Which strain along [001] under uniaxial stress gives W3MoO12 (P4/mmm) a density of 6.474 g/cm³, within 0.010 g/cm³? We find out by calculation with PBEsol in VASP. Only the settings -3, -2, -1 and 0 % are open to us.

At −3 %, the first run yields 6.499 g/cm³. So far the value is too high. We know that stretching a crystal usually lowers its density. The search therefore moves to −2 %. The result is 6.443 g/cm³. The target of 6.474 g/cm³ is bracketed by −3 % and −2 %. There is no setting between these two. Neither result is within the tolerance. We report −3 % as closest, with 6.499 g/cm³. A straight line between the two results hits the target at roughly −2.6 %.